Selecting from crystals of space group Cmmm by Debye temperature

We search 9 crystals of space group Cmmm for one with a Debye temperature of 359.5 K to within 9.0 K, running MACE-MPA-0 calculations in MACE 0.3.16 one candidate at a time.

From earlier calculations we already know the volume per atom of each candidate:

```
candidate	volume per atom (Å³)
NbIr2RuO8	11.4
LaBi2	32.8
BiSbO4	14.7
LaNiPd4	18.2
BiAsO4	13.3
Al3Cu	15.0
Hf3TiC4	12.1
MnFe2Ni9	11.3
YZnNi4	14.1
```

Among crystals of space group Cmmm, a larger volume per atom has mostly gone with a lower Debye temperature in earlier results, which helps us decide what to try. First up is YZnNi4. Its Debye temperature is 393.0 K. With the result above the target, the next choice is Al3Cu, which has a larger volume per atom of 15.0 Å³. Its result is 364.2 K. With this result within the tolerance, we have found our crystal after two runs in total.